# A target band gap among crystals that contain indium

Among 12 crystals that contain indium, we search for one with a band gap of 1.507 eV within 0.100 eV. Candidates are computed one by one using RPBE in GPAW 26.7.0. Prior to these calculations, the geometries were relaxed using PBE.

The mean atomic mass of each candidate is already known and listed below.

| candidate | structure | mean atomic mass (u) |
|---|---|---|
| GaIn2BiO6 | R3 | 60 |
| Li2In2SiGe3O12 | P1 | 34 |
| Sc2InN3 | Immm | 41 |
| Al5InN6 | P3m1 | 28 |
| In3BAs4 | Pm | 82 |
| Sc3InO6 | R3 | 35 |
| YScGaInN4 | Pmm2 | 47 |
| In5Sn7 | I4mm | 117 |
| CsInTeSe | Fmmm | 114 |
| Ga2In4As3P3 | Cm | 76 |
| Ga2In4AsP5 | Pm | 69 |
| GaInN2 | R3m | 53 |

Guided by earlier results for crystals that contain indium, in which a higher mean atomic mass mostly accompanies a smaller band gap, the search picks candidates accordingly. Starting with GaInN2 yields 0.151 eV. Since the value is too low, Al5InN6 is tried next, having a lower mean atomic mass of 28 u. It yields 1.411 eV. This identifies the crystal sought, which concludes the search.